Finding the biaxial strain in the (001) plane at which AlIn3As2P2 (Pmm2) has the wanted mean nearest-neighbour distance

At which biaxial strain in the (001) plane does AlIn3As2P2 (Pmm2) reach a mean nearest-neighbour distance of 2.5591 Å, within 0.0030 Å? We settle this with PBE calculations done in VASP. The setup allows runs at -3, -1.5, 0, +1.5 and +3 % only, and nothing in between.

A first run at 0 % yields 2.5455 Å. Our current value was too low. Physics helps here: stretching a crystal usually moves its atoms apart. That fixes the side of the next setting, +3 %, and the run there gave 2.5718 Å. From a linear estimate through the last two points, the target lies near +1.6 %. We ran the closest available setting, +1.5 %, and obtained 2.5586 Å. This lies close enough to the target value of 2.5591 Å, so no further runs are needed.